Using LDA in CP2K, we calculate the effective hole mass of 15 crystals that contain sulfur one by one until a value of 0.49 mₑ, within 0.02 mₑ, is found. Values of the minimum direct gap are already available for all candidates from earlier calculations and are summarized in the following table.

| candidate | structure | minimum direct gap (eV) |
|---|---|---|
| GaCuS2 | P6_3/mmc | 0.48 |
| Sc2TeSeS | R3m | 1.23 |
| GaInSeS2 | Cmc2_1 | 1.41 |
| AlGa2In3Se3S3 | Cm | 0.63 |
| ScBS3 | R-3c | 1.73 |
| GaBS2 | P-6m2 | 2.24 |
| Al2SeS | P2_1/m | 1.58 |
| MgZnHgS3 | P3m1 | 0.73 |
| Zn2SeS | Cm | 1.57 |
| Cd5TeSeS3 | Imm2 | 0.35 |
| Al8Te3Se3S2 | P3m1 | 1.16 |
| CaS | rock salt | 2.99 |
| Ga3InS4 | P3m1 | 1.19 |
| CaSO4 | Cmcm | 6.62 |
| Mg3HgSe2S2 | P3m1 | 0.92 |

Earlier results for crystals that contain sulfur show that those with a larger minimum direct gap mostly have a larger effective hole mass. This tendency guides the choice among the candidates. The first candidate is MgZnHgS3, with an effective hole mass of 0.30 mₑ. Because this is too low, the search moves to Al8Te3Se3S2, a crystal with a larger minimum direct gap of 1.16 eV. Its result is 0.32 mₑ. This is too low, so a crystal with a larger minimum direct gap comes next: Zn2SeS, whose minimum direct gap is 1.57 eV. It gives 0.32 mₑ. The result lies below the target. Moving to a larger minimum direct gap, we calculate ScBS3 (minimum direct gap 1.73 eV) and find 0.50 mₑ. With 0.50 mₑ, ScBS3 meets the target, so four runs were needed in total.